**Selecting from crystals of space group P2_1/m that contain sulfur by band gap**

We search 8 crystals of space group P2_1/m that contain sulfur for a band gap of 3.063 eV, within 0.200 eV, calculating one candidate at a time with r2SCAN in VASP.

From earlier calculations, the mean nearest-neighbour distance of each candidate is already known, and the values are listed below.

| candidate | mean nearest-neighbour distance (Å) |
|---|---|
| Th2P2SeS | 2.86 |
| TaVS5 | 2.19 |
| SnPb2S3 | 2.79 |
| KLaSiS4 | 2.39 |
| PbSO3 | 1.74 |
| BaCSNCl | 2.00 |
| TiMoS3 | 2.39 |
| Ba2GeSe2S2 | 2.52 |

Earlier results for crystals of space group P2_1/m that contain sulfur show that those with a larger mean nearest-neighbour distance mostly have a smaller band gap, and we use this to guide the choice of the next candidate. We start with PbSO3 and obtain a band gap of 3.782 eV. The result is too high, so we pick BaCSNCl, which has a larger mean nearest-neighbour distance of 2.00 Å. Its calculation gives 4.502 eV. Contrary to the rule of thumb, BaCSNCl takes us further from the target. The mean nearest-neighbour distance evidently does not decide everything, and we go on from here. Since the result is above the target, we turn to a crystal with a larger mean nearest-neighbour distance, namely KLaSiS4 (2.39 Å). It gives 3.071 eV. The search is thus finished after three runs, since this crystal is the one we set out to find.